The aim is to find the share of S replaced by Se at which ZrS2 (CdI2 type) attains a density of 5.2 g/cm³, to within 0.1 g/cm³. Calculations with PBE+D3(BJ) in the unnamed code provide the answer. Runs are available at 0, 25, 50, 75 and 100 % and at no other settings.

A first run at 50 % returns 4.8 g/cm³. This is too low, and a single run does not show which way to go, so a second run follows at 0 %. It gives 3.9 g/cm³.

The linear estimate from the last two runs points to about 72 %. We run the nearest available setting, 75 %, and obtain 5.3 g/cm³. This is within the tolerance of the target value, so the search ends.